The aim was to find, among 11 crystals that contain vanadium, one whose mean nearest-neighbour distance is 2.0684 Å to within 0.0300 Å, calculating candidates one after another with PBE in VASP 6.6.1. The table gives the known mean atomic mass of every candidate.

\begin{tabular}{lr}
\hline
candidate & mean atomic mass (u) \\
\hline
V2C (CdI2 type) & 38 \\
TaVWC3 (Imm2) & 75 \\
BaSrV2S6 (P-6m2) & 52 \\
SrV2 (P4\_332) & 63 \\
VC (rock salt) & 31 \\
Ca3VSbO7 (I4mm) & 34 \\
VNiPd (Imm2) & 72 \\
VSiC2 (P6\_3mc) & 26 \\
KSrVO4 (Pnma) & 35 \\
VW3Si5 (Imm2) & 83 \\
ZrV2N3 (I4/mmm) & 39 \\
\hline
\end{tabular}

Earlier results for crystals that contain vanadium show that those with a higher mean atomic mass mostly have a larger mean nearest-neighbour distance, which guides the choice among these candidates.

1. A first calculation for SrV2 yields a mean nearest-neighbour distance of 2.6191 Å.
2. Since the result is too high, we chose VSiC2, whose mean atomic mass is lower at 26 u, and obtained 1.9148 Å.
3. Joining the last two results by a straight line suggests a mean atomic mass of roughly 34 u. The closest remaining candidate is Ca3VSbO7, at 34 u, which yields 2.0643 Å.

With this the target of 2.0684 Å is met within the tolerance, and this crystal is the answer.